Pressure required for a target lattice parameter c in NaCNO (R3m)

The question here is at which pressure the lattice parameter c of NaCNO (R3m) reaches 15.0212 Å, within 0.0030 Å. Calculations with r2SCAN in VASP 6.6.1 are used to answer it. Calculations can be run only at the following settings: 0, 2, 4 and 8 GPa.

The search begins at 0 GPa. The result is 15.0717 Å. So far the result is too high. It is known that pressure usually shortens the lattice parameters, and this points to 2 GPa as the next setting. That run gives 15.0342 Å. That step was in the right direction but too short. We go further, to 8 GPa, which gives 15.0102 Å. From the last two runs, a linear estimate places the target near 5.2 GPa. The run at 4 GPa, the nearest available setting, gives 15.0207 Å. The value falls within the tolerance of the target, which completes the search in four runs.